## Setting the minimum direct gap of MgZnCd2Se4 (Amm2) through the strain along [100] under uniaxial stress

Here is the question. At which strain along [100] under uniaxial stress does the minimum direct gap of MgZnCd2Se4 (Amm2) reach 1.035 eV, within 0.009 eV? We answer it with PBE+D3(BJ) calculations in GPAW. The geometries were fixed in advance. They had been relaxed with PBEsol. Nothing between the listed points is computed. The available settings are -3.6, -2.4, -1.2 and 0 %.

The search begins at 0 %, which gives 1.092 eV. With the extreme setting yielding an excessive value in the first run, the remaining candidates all lie on a single side. The subsequent calculation at -2.4 % returns 1.010 eV. Use the last two points for a linear estimate. That gives about -1.7 %. The available setting nearest to it is -1.2 %, with 1.055 eV. We have bracketed 1.035 eV between -2.4 % and -1.2 %. There is no setting between these two. Neither result is close enough. The best we have is -1.2 %, at 1.055 eV. Interpolating linearly, the target would sit at about -1.7 %.